**Finding the biaxial strain in the (001) plane that gives BaPd2As2 (I4/mmm) a chosen mean nearest-neighbour distance**

We want to know at which biaxial strain in the (001) plane the mean nearest-neighbour distance of BaPd2As2 (I4/mmm) reaches 2.7447 Å, within 0.0010 Å. We answer this with PBEsol calculations in GPAW. Runs are available at 0, +1.2, +2.4 and +3.6 % and at no other settings.

The first run, at 0 %, gives 2.7296 Å. The value obtained so far is too low. Since stretching a crystal usually moves its atoms apart, the next run uses +2.4 %, which gives 2.7454 Å. That is within the tolerance, and the search stops here, after two runs in total. Interpolation between the runs puts the setting for 2.7447 Å itself at about +2.29 %.